### Which of the crystals that contain arsenic has the wanted shear modulus

Among 12 crystals that contain arsenic, which one has a shear modulus of 51 GPa, within 2 GPa? Calculations with SevenNet-l3i5 in SevenNet 0.13.0 check one candidate at a time.

Each candidate has a known mean nearest-neighbour distance from earlier calculations. See the table.

| candidate | mean nearest-neighbour distance (Å) |
|---|---|
| NiAs3 (Im-3) | 2.390 |
| MgBeGe2As4 (I-4) | 2.376 |
| InAs (rock salt) | 2.879 |
| B5As4P (R3m) | 2.050 |
| Al2InSb2As (P3m1) | 2.621 |
| AlAsO4 (P3_221) | 1.715 |
| Al4SbAs2P (P3m1) | 2.475 |
| CdGeAs2 (Aem2) | 2.504 |
| Al3As3N8 (Pm) | 1.816 |
| CoCuSi2As2 (R3m) | 2.387 |
| In4SbAs3 (Cmmm) | 2.876 |
| YAsO4 (I4_1/amd) | 1.822 |

We choose by mean nearest-neighbour distance. For crystals that contain arsenic, a larger mean nearest-neighbour distance has mostly gone with a lower shear modulus.

1. Al4SbAs2P is calculated first. Its shear modulus is 29 GPa.
2. The result is below the target. We pick a crystal with a smaller mean nearest-neighbour distance. This is YAsO4, at 1.822 Å. It gives 52 GPa.

The result meets 51 GPa. This is the crystal we sought, found after two runs.